### Search for a target minimum direct gap among crystals of space group Pnma

We sought the crystal among 10 crystals of space group Pnma whose minimum direct gap is 1.44 eV, within 0.20 eV. The minimum direct gap was calculated for one candidate at a time with HSE06@PBE in GPAW 26.7.0. Before these calculations, the structures were relaxed with PBE, which is a different method. Each candidate is listed below with its known mean atomic mass.

| candidate | mean atomic mass (u) |
|---|---|
| Ba2ZnS3 | 72.7 |
| Ba2WO5 | 67.3 |
| SrCaSn | 82.1 |
| YAlO3 | 32.8 |
| PbCO3 | 53.4 |
| Mg2SnS4 | 42.2 |
| Al2SiO5 | 20.3 |
| BaCO3 | 39.5 |
| NaTaO3 | 50.4 |
| ZnSO4 | 26.9 |

In earlier results for crystals of space group Pnma, crystals whose mean atomic mass is higher mostly have a smaller minimum direct gap. We rely on this trend when selecting candidates.

1. For the first candidate, ZnSO4, the minimum direct gap came out as 5.93 eV.
2. The value was too high. The next candidate, Ba2WO5, has a higher mean atomic mass of 67.3 u, and it gave 4.53 eV.
3. Since the value was above the target, we chose a crystal with a higher mean atomic mass. The choice was SrCaSn, at 82.1 u, which gave 0.66 eV.
4. From the last two results, a linear estimate puts the target at a mean atomic mass of roughly 79.1 u. Among those left, Ba2ZnS3 is nearest with 72.7 u. It yielded 2.99 eV.

After four runs, no candidate met the search criterion. The values obtained, together with the selection rule, place the mean atomic mass of the sought crystal between 72.7 u and 82.1 u. No remaining untested crystal has a mean atomic mass in that range. The nearest value, 0.66 eV, was obtained for SrCaSn.